## Al3Sb2As (P3m1): finding the right shear strain between [0001] and [1-100] for a target band gap

This search looks for the shear strain between [0001] and [1-100] that brings the band gap of Al3Sb2As (P3m1) to 1.020 eV (tolerance 0.004 eV). Calculations use HSE06@PBE in GPAW 26.7.0. Structures come from an earlier relaxation with PBEsol. The available settings are limited to 0, +1.5, +3 and +4.5 %, and the answer must be sought among these.

We started at 0 % and got 1.064 eV.

Since the first run already used an extreme setting and its value was too high, the search can only move one way. +3 % is next and gives 1.021 eV. That is within the tolerance, so the search stops here after two runs.